**Identifying a candidate with the required elastic constant C11 among crystals that contain aluminium**

Among 11 crystals that contain aluminium, one is sought whose elastic constant C11 equals 415.89 GPa to within 10.00 GPa. Calculations with LDA in VASP 6.6.1 are made for a single candidate at a time. The candidates and their formation energy, as obtained in earlier calculations, are tabulated below.

| candidate | structure | formation energy (eV/atom) |
|---|---|---|
| Al5AsP4 | R3m | -0.5724 |
| AlGa2InO6 | R3 | -2.4500 |
| Al2SbAs | P-4m2 | -0.2669 |
| TaAlO4 | I-4m2 | -3.2694 |
| Al2PN | R3m | -0.8125 |
| Al5SbAs3P | R3m | -0.3920 |
| AlInO3 | R32 | -2.6250 |
| Ti2AlMo | Heusler | -0.3292 |
| AlRu | P2_13 | -0.4686 |
| ScZnAlO4 | R3m | -3.1307 |
| ScAlCu2O4 | P-3m1 | -2.4834 |

Previous results show a tendency, within crystals that contain aluminium, for a higher formation energy to go with a lower elastic constant C11. This informs the order in which candidates are examined. The first candidate is Al2SbAs, whose elastic constant C11 comes out at 117.37 GPa. The result lies below the target. The next choice, ScZnAlO4, has a lower formation energy of -3.1307 eV/atom and gives 304.99 GPa. This is too low, so a crystal with a lower formation energy comes next: TaAlO4, whose formation energy is -3.2694 eV/atom. It gives 418.20 GPa. This is the crystal that was sought, and the search ends here.